The task is to find, among 16 crystals that contain phosphorus, a crystal whose bulk modulus is 58.15 GPa, allowing a deviation of 5.00 GPa. We calculate the candidates one after another with PET-OMat-S in UPET.

The following table gives the volume per atom for every candidate. These values were obtained in earlier calculations.

| candidate | volume per atom (Å³) |
|---|---|
| Hf3CoNi2P3 (Amm2) | 13.947 |
| Ta3NbP4 (C2) | 15.989 |
| Al3AsP2 (Cmc2_1) | 21.701 |
| Ga2AsP (Pmn2_1) | 22.290 |
| Co2SbP (P-6m2) | 14.514 |
| Al2BiP (R3m) | 26.603 |
| Hf4Si4P2ICl (I4mm) | 18.167 |
| Al2Ga2PN3 (Pm) | 13.310 |
| TaVAsP (Imm2) | 15.667 |
| Al2GaP2N (Cm) | 16.889 |
| Mg2Si2AsP3 (C2) | 21.870 |
| Ga3In3SbAs2P3 (Pm) | 26.081 |
| GaBP2 (P-4m2) | 15.918 |
| BPO4 (I-4) | 10.998 |
| InBAsP (Pmm2) | 19.309 |
| Al2Ga3In3P8 (C2) | 22.782 |

Among crystals that contain phosphorus, a larger volume per atom has mostly gone together with a lower bulk modulus in earlier results. This helps us decide which candidate to try next.

To begin with, we calculate Mg2Si2AsP3 and find a bulk modulus of 67.12 GPa.

The result lies above the target. We therefore turn to Al2Ga3In3P8, which has a larger volume per atom of 22.782 Å³, and obtain 70.78 GPa.

Against our expectation, Al2Ga3In3P8 takes us further from the target. Evidently the volume per atom does not determine the result on its own. We are above the target, so we look for a larger volume per atom. The choice falls on Ga3In3SbAs2P3, with 26.081 Å³, which gives 54.92 GPa.

Its value matches the target of 58.15 GPa within the tolerance, so this crystal is the one we sought.